### Screening films with (010) faces by electron affinity

The question is which of 12 films with (010) faces has an electron affinity of 4.104 eV, within 0.100 eV. The electron affinity is calculated with optB86b-vdW in VASP, one candidate at a time. Geometries were taken from a PBEsol relaxation done beforehand. Each candidate has a known band gap from previous calculations. The table shows these values.

| candidate | crystal structure | film | band gap (eV) |
|---|---|---|---|
| MgZnO2(010) | Pmc2_1 | 5.6 Å | 2.04 |
| SiGe3(010) | Imm2 | 13.1 Å, H-capped | 0.33 |
| CsPbBr3(010) | Pnma | 9.1 Å | 3.18 |
| Ge2SiN4(010) | P2_1/m | 7.6 Å | 0.93 |
| CsHClF(010) | Ima2 | 10.3 Å | 4.83 |
| Mg2SeS(010) | Pmmn | 5.3 Å | 2.43 |
| BaCSNCl(010) | P2_1/m | 9.1 Å | 3.94 |
| Ga3InN4(010) | Cm | 6.5 Å | 1.22 |
| Ge2TeS(010) | Cm | 11.9 Å | 0.71 |
| Mg2SnS3(010) | Immm | 8.2 Å | 1.06 |
| Ga2Se3(010) | Cc | 17.5 Å | 1.24 |
| GeSnTe2(010) | Cm | 8.6 Å | 0.45 |

Candidates are chosen with one trend in mind. In earlier results for films with (010) faces, those with a larger band gap mostly show a smaller electron affinity.

1. For CsHClF(010), the first candidate, the electron affinity is 1.898 eV.
2. The value is too low. The next crystal, MgZnO2(010), has a smaller band gap of 2.04 eV. The result is 3.528 eV.
3. By a straight line through the last two results, the target lies near a band gap of 1.05 eV. The next candidate is Mg2SnS3(010), with 1.06 eV. It gives 3.474 eV.
4. The result for Mg2SnS3(010) moved away from the target, against the rule of thumb. So the band gap is not all that counts. The search goes on. Being too low, this calls for a candidate with a band gap that is smaller. SiGe3(010), at 0.33 eV, gives 4.111 eV.

The result is within the tolerance of the target. This crystal is the answer, found after four runs.